## Selection of silver-doped crystals by substitution energy

This memo describes a search among 11 silver-doped crystals for one with a substitution energy of 3.579 eV, within 0.300 eV. Candidates are calculated one by one with PET-OMat-S in UPET.

The candidates and their distance to the site's neighbours, as obtained in earlier calculations, are listed in the table below.

| candidate | crystal structure | defect | mean distance to neighbours (Å) |
|---|---|---|---|
| LaIrSi3 | I4mm | Ag-doped, cell of 25 atoms | 2.5319 |
| AlRu | CsCl type | Ag-doped, cell of 32 atoms | 2.7044 |
| Mg2GeO4 | spinel | Ag-doped, cell of 56 atoms | 2.2394 |
| MgW | Cmmm | Ag-doped, −1% biaxial strain in the (010) plane, cell of 36 atoms | 2.9705 |
| SrMg2Sb2 | P-3m1 | Ag-doped, cell of 30 atoms | 2.9326 |
| HfTiC2 | R-3m | Ag-doped, cell of 28 atoms | 2.3173 |
| LiCdPt6 | P4/mmm | Ag-doped, cell of 32 atoms | 2.8324 |
| ZrNi2 | cubic Laves | Ag-doped, cell of 24 atoms | 2.5508 |
| AlInHgSe2S2 | C2 | Ag-doped, cell of 35 atoms | 2.6282 |
| MgCu2GeTe4 | I-42m | Ag-doped, cell of 40 atoms | 2.7706 |
| ZrN | rock salt | Ag-doped, cell of 54 atoms | 2.4241 |

Earlier results for silver-doped crystals show that those with a larger distance to the site's neighbours mostly have a lower substitution energy. This guides the choice of the next candidate.

A first calculation, for Ag-doped AlRu, gives 0.358 eV. The result lies below the target, so Ag-doped HfTiC2 is taken next because of its smaller distance to the site's neighbours of 2.3173 Å. It gives 6.527 eV. A linear estimate from the last two results places the target near a distance to the site's neighbours of 2.5023 Å. The closest remaining candidate is Ag-doped LaIrSi3, at 2.5319 Å. Its result is 2.705 eV. The linear estimate based on the last two results corresponds to a distance to the site's neighbours of approximately 2.4828 Å. The next candidate is therefore Ag-doped ZrN, with 2.4241 Å, which gives 4.811 eV. After four runs, no untried candidate lies within the expected range of distance to the site's neighbours, which runs from 2.4241 Å to 2.5319 Å. The nearest value recorded was 2.705 eV, for Ag-doped LaIrSi3. The search therefore ends here without a result.